Which strain along [001] under uniaxial stress brings the minimum direct gap of MgSe (rock salt) to 3.179 eV, give or take 0.010 eV? The answer comes from r2SCAN calculations in the unnamed plane-wave code. Results are available for 0, +1.2, +2.4 and +3.6 %, and nowhere in between.

First, at 0 %: 3.439 eV.

Starting from an end of the range produced a value that was too high, so all remaining candidates lie on one side. Next in line is +2.4 %, with a result of 3.258 eV.

A linear estimate from the previous two runs gives about +3.4 %. Next comes +3.6 %, the nearest available setting, with 3.175 eV.

This is within the tolerance, so the search ends here.